Our question is at what biaxial strain in the (0001) plane the volume per atom of Mn2Co3S2 (R-3m) reaches 11.99 Å³, allowing a tolerance of 0.03 Å³. To answer it, we run calculations with PBEsol in Quantum ESPRESSO 7.5. Only -4.5, -3, -1.5 and 0 % are available as settings for the runs, and any answer must be chosen from among them.

The first run is made at −1.5 % and gives a value of 12.18 Å³. Because the current value is too high, we need to push it the other way. Here a basic physical fact helps: stretching a crystal usually gives it more volume. Following it, we choose −3 % and obtain 11.97 Å³.

That result is close enough to the target, 11.99 Å³, and the search ends after two runs. For a more precise answer, interpolation between the runs puts exactly 11.99 Å³ at about −2.86 %.